A crystal with a given refractive index among crystals of three elements

Which of 13 crystals of three elements has a refractive index of 1.989, within 0.040? The refractive index is calculated with r2SCAN in the unnamed code, one candidate at a time.

Table: band gap for each candidate, taken from earlier calculations.

<table>
<tr><th>candidate</th><th>structure</th><th>band gap (eV)</th></tr>
<tr><td>ZnSiP2</td><td>I-42d</td><td>1.549</td></tr>
<tr><td>Al5AsP4</td><td>I-4</td><td>1.888</td></tr>
<tr><td>LaNbS4</td><td>I4_1/a</td><td>1.583</td></tr>
<tr><td>In2SiF6</td><td>Fm-3m</td><td>4.085</td></tr>
<tr><td>Be4SeS3</td><td>P-43m</td><td>3.116</td></tr>
<tr><td>CaMg5Se6</td><td>Cm</td><td>3.300</td></tr>
<tr><td>Ag4Br3Cl</td><td>P-43m</td><td>1.557</td></tr>
<tr><td>CdSnO3</td><td>R-3</td><td>1.799</td></tr>
<tr><td>LiNbO3</td><td>C2/c</td><td>4.077</td></tr>
<tr><td>NaPN2</td><td>I-42d</td><td>5.298</td></tr>
<tr><td>Ge5SnN8</td><td>Pm</td><td>2.057</td></tr>
<tr><td>Ca2SiO4</td><td>I4/mmm</td><td>4.915</td></tr>
<tr><td>Hf3GeO8</td><td>P-43m</td><td>4.896</td></tr>
</table>

The choice of candidate rests on a trend from earlier results for crystals of three elements. Those with a larger band gap mostly show a lower refractive index. We start with NaPN2 and obtain 1.945. Too low, so we move to a smaller band gap. For Ca2SiO4, with 4.915 eV, the result is 1.870. Against the rule of thumb, Ca2SiO4 moved the value away from the target. The band gap alone does not decide the outcome. To raise the result, the next candidate is In2SiF6, whose band gap of 4.085 eV is smaller. It gives 1.691. The result for In2SiF6 moved away from the target, against the rule of thumb. So the band gap is not all that counts, and the search goes on. Since we're below the target, we try Be4SeS3, with its smaller band gap of 3.116 eV. It gives 2.260. Linear estimate for the band gap: about 3.578 eV. The nearest remaining candidate, CaMg5Se6 at 3.300 eV, gives 2.041. Too high, so we move to a larger band gap. For LiNbO3, with 4.077 eV, the result is 1.997. This crystal is the one sought, and the search ends.